From 13 crystals that contain silicon, a crystal is to be identified whose extinction coefficient at 193 nm is 2.16, within 0.04. The extinction coefficient at 193 nm is obtained one candidate at a time from PBEsol calculations in VASP.

The values of band gap from earlier calculations are collected in the following table.

| candidate | band gap (eV) |
|---|---|
| HgSiSe (P2_1/m) | 0.00 |
| Ca2AgAu3Si2S8 (P2) | 0.73 |
| Si3Sn3P8 (Pm) | 0.00 |
| Zn4SiGeO8 (I-4) | 2.29 |
| Mo2Si (P-31m) | 0.00 |
| MgCuAgSiSe4 (I-4) | 0.67 |
| RuSi2 (P4/mmm) | 0.00 |
| Ca3SiO (Pm-3m) | 0.00 |
| CdCu2SiTe4 (I-42m) | 0.39 |
| SiPb6O8 (F-43m) | 2.10 |
| Hf5Si3 (P6_3/mcm) | 0.00 |
| CdCu2SiSe4 (I-42m) | 0.35 |
| CuSiSbS (R3m) | 0.16 |

Among crystals that contain silicon, the extinction coefficient at 193 nm has in earlier results mostly fallen as the band gap rises, and the search is guided accordingly. The first candidate is Zn4SiGeO8, whose extinction coefficient at 193 nm comes out as 0.45. As the value falls short of the target, the next candidate should have a smaller band gap. This is CuSiSbS, at 0.16 eV, which gives 2.17. The calculation for CuSiSbS gives 2.17, which lies within the tolerance. The search therefore ends after two runs.